This search looks for the strain along [0001] under uniaxial stress that brings the volume per atom of CoPd (P3m1) to 13.08 Å³ within 0.01 Å³, using LAMMPS 22 Jul 2025 with EAM. You can choose from -2.4, -1.2, 0, +1.2 and +2.4 %. Other settings cannot be run.

To begin, we calculate at 0 %. The result is 13.17 Å³.

The current result is too high. It is known that stretching a crystal usually gives it more volume, so the search continues with -1.2 %. This gives 13.10 Å³.

That moved in the right direction, though not far enough. The next run is at -2.4 %, further on, and gives 13.04 Å³.

No available setting meets the target. Neighbouring settings -2.4 % and -1.2 % bracket 13.08 Å³, yet both results fall outside the tolerance. Of the two, -1.2 % comes closest at 13.10 Å³, and linear interpolation puts the target near -1.6 %.